## Minimum direct gap across crystals that contain indium

Target: a minimum direct gap of 1.508 eV, within 0.090 eV. The candidates are 15 crystals that contain indium. We run LDA calculations in GPAW 26.7.0, one crystal after another. The geometries come from an earlier relaxation with PBEsol. For all candidates, the mean atomic mass is known in advance:

| candidate | mean atomic mass (u) |
|---|---|
| AlInAs2 (R3m) | 73 |
| Al2Ga3InN6 (P3m1) | 38 |
| Mg2Ga3InO8 (R-3m) | 36 |
| YScInN3 (I4mm) | 48 |
| AlIn5As3P3 (P3m1) | 77 |
| AlInP2 (Pmc2_1) | 51 |
| ScInO3 (R3m) | 42 |
| Al3InAs4 (Amm2) | 62 |
| GaInO3 (P6_3/mmc) | 47 |
| In2Te3 (I4_1md) | 122 |
| GaInN2 (R-3m) | 53 |
| Sc3GaInN5 (Cm) | 39 |
| GaInO3 (Cm) | 47 |
| InTl2I3 (Cmmm) | 151 |
| InBO3 (R-3c) | 35 |

Earlier results for crystals that contain indium show a trend. Those with a higher mean atomic mass mostly have a smaller minimum direct gap. We use this to guide the choice. Candidate 1 is Al3InAs4. It gives 0.995 eV. Too low. We move to a lower mean atomic mass and try ScInO3 (42 u). The result is 2.225 eV. From a linear estimate, the target sits at a mean atomic mass of about 54 u. GaInN2 (53 u) is the closest candidate left. We get 0.475 eV. This is too low. So we pick a crystal with a lower mean atomic mass: GaInO3 (P6_3/mmc), at 47 u. It gives 1.712 eV. This is too high. So we pick a crystal with a higher mean atomic mass: AlInP2, at 51 u. It gives 1.524 eV. This crystal meets the target of 1.508 eV within the tolerance. We stop here, after five runs.